The aim was to find, among 13 crystals that contain oxygen, one whose maximum zone-centre phonon frequency without LO shift is 816.22 cm⁻¹ to within 30.00 cm⁻¹. I used PBEsol in the unnamed plane-wave code and calculated one candidate at a time.

Earlier calculations give the mean nearest-neighbour distance of all candidates, as listed below.

| candidate | structure | mean nearest-neighbour distance (Å) |
|---|---|---|
| GeO2 | P3_221 | 1.7535 |
| Sc2GaInO6 | P-6m2 | 2.0291 |
| Ba2ZrTiO6 | P4mm | 2.1303 |
| La4O | Pm-3m | 2.7611 |
| K3W4O12 | Im-3m | 2.0685 |
| BaPt4O8 | R-3m | 2.1170 |
| SiCO4 | P2 | 1.4427 |
| Hf2SiGeO8 | I-4m2 | 1.7606 |
| SnO2 | P2_1/c | 1.9873 |
| Sr3ZnO | Pm-3m | 2.7610 |
| SrZnTeO | Cmcm | 2.1562 |
| Sr3TaIn3Si2O14 | P321 | 1.9062 |
| LuYZr2O7 | Imma | 2.1186 |

For crystals that contain oxygen, earlier results indicate that a larger mean nearest-neighbour distance mostly goes with a smaller value of maximum zone-centre phonon frequency without LO shift, and I chose the candidates with this in mind. A first run for GeO2 gives 902.46 cm⁻¹. Since the result is too high, the next candidate has a larger mean nearest-neighbour distance. I chose Sr3TaIn3Si2O14 (1.9062 Å), which gives 944.78 cm⁻¹. Here the result for Sr3TaIn3Si2O14 went against the rule of thumb, away from the target. Since the mean nearest-neighbour distance does not settle it, the search continues. Since the result is too high, the next candidate has a larger mean nearest-neighbour distance. I chose K3W4O12 (2.0685 Å), which gives 814.19 cm⁻¹. I therefore take this crystal as the answer to the search, after three runs in total.